Screening crystals that contain lutetium for a given band gap

We search 12 crystals that contain lutetium for a band gap of 5.1 eV, within 0.2 eV, calculating one candidate at a time with WC in SIESTA 5.4.2.

Previous calculations supply the following values of mean nearest-neighbour distance:

\begin{tabular}{lrr}
\hline
candidate & structure & mean nearest-neighbour distance (Å) \\
\hline
LuBO3 & R-3c & 1.56 \\
Lu2AlGaO6 & Cm & 1.94 \\
LuTeF & R-3m & 2.65 \\
NaLuTi2O6 & Amm2 & 1.97 \\
LuScBiSb & R3m & 2.96 \\
Cs2LiLuCl6 & R-3m & 2.77 \\
LuSF & R-3m & 2.47 \\
LuBi & rock salt & 3.07 \\
LuF3 & P-3m1 & 2.21 \\
Li2LuCl5 & I4/m & 2.42 \\
Li2Lu & cubic Laves & 3.00 \\
LuTaO4 & Cmmm & 2.01 \\
\hline
\end{tabular}

Within crystals that contain lutetium, earlier results link a larger mean nearest-neighbour distance to a smaller band gap in most cases. This points the search to the next candidate.

1. For NaLuTi2O6, calculated first, the result is 2.3 eV.
2. This is too low, so a crystal with a smaller mean nearest-neighbour distance is next: LuBO3, with 1.56 Å. It gives 5.0 eV.

That settles the search: this crystal is the one wanted.